### Finding a crystal with a chosen ionisation energy among films with (110) faces

Which of these 12 films with (110) faces has an ionisation energy of 5.377 eV, to within 0.100 eV? To find out, we calculate the ionisation energy for one candidate at a time, using HSE06 in VASP. Before these calculations, the crystal structures had been relaxed with PBEsol.

Earlier calculations give us the band gap of every candidate. These values are collected in the following table.

| candidate | crystal structure | film | band gap (eV) |
|---|---|---|---|
| PbCl2(110) | fluorite | 4.9 Å | 4.6 |
| CdCN2(110) | I-42d | 13.8 Å | 3.4 |
| SiO2(110) | – | 12 Å, O at the surface | 5.8 |
| TiO2(110) | I4_1/amd | 8.0 Å | 4.1 |
| In3SbAs2(110) | – | 13 Å, Sb at the surface | 1.0 |
| Ti3Sn3Se2S10(110) | – | 8 Å, Se at the surface | 1.3 |
| CdSnAs2(110) | I-42d | 6.5 Å | 0.8 |
| Be5Sn5Sb6As4(110) | – | 11 Å, As at the surface | 0.5 |
| BeSe(110) | zinc blende | 7.3 Å | 3.5 |
| Pb2SeS(110) | P4mm | 9.2 Å | 1.3 |
| SiC(110) | zinc blende | 6.2 Å, H-capped | 3.4 |
| HgSe(110) | zinc blende | 8.8 Å | 1.3 |

When we choose among the candidates, a pattern from earlier results helps. In films with (110) faces, those with a larger band gap mostly also have a higher ionisation energy. We start with TiO2(110), whose ionisation energy comes out as 7.954 eV. Since the value exceeds the target, the next candidate should have a smaller band gap. The calculation for CdSnAs2(110), whose band gap is 0.8 eV, gives 5.333 eV. This falls within the tolerance, so the search is complete after two runs, and this crystal is our answer.